Tuning the change in volume per atom of Ni3Cu (Cu3Au type) through the pressure

At which pressure does the change in volume per atom of Ni3Cu (Cu3Au type) reach −3.2 %, within 0.2 %? Calculations with EAM in LAMMPS should answer this. The available settings are 2, 4, 6 and 8 GPa, and no others.

At 2 GPa, the result is −1.1 %.

We started at the end of the range, and the result came out too high. That leaves settings on one side only. Next is 4 GPa, which gives −2.2 %.

The linear estimate from the last two runs is about 5.8 GPa. The closest available setting is 6 GPa, and it gives −3.2 %.

Good enough. The search is finished.